# Minimum optical phonon frequency among crystals of space group P-43m

Calculations with LDA in CP2K 2026.2 are made, one candidate after another, to find which of 8 crystals of space group P-43m reaches a minimum optical phonon frequency of 97.2 cm⁻¹ within 8.0 cm⁻¹. For each of the candidates, the bulk modulus is already known from previous calculations and is shown below.

\begin{tabular}{lr}
\hline
candidate & bulk modulus (GPa) \\
\hline
Al4As3P & 77.8 \\
SnC7 & 303.0 \\
Cs4TiSe4 & 18.1 \\
Si3SnC4 & 205.1 \\
Rb4TiSe4 & 20.1 \\
Si3Ge5 & 82.6 \\
Ge7C & 88.9 \\
Zn4Te3Se & 58.7 \\
\hline
\end{tabular}

Among crystals of space group P-43m, a higher bulk modulus has generally gone together with a higher minimum optical phonon frequency in earlier results, and the search makes use of this. Starting with Cs4TiSe4, one obtains a minimum optical phonon frequency of 25.0 cm⁻¹. A higher bulk modulus is called for, as the last value was too low. For Si3Ge5, with a bulk modulus of 82.6 GPa, the calculation gives 89.5 cm⁻¹. This crystal is the one sought, and the search concludes after two runs.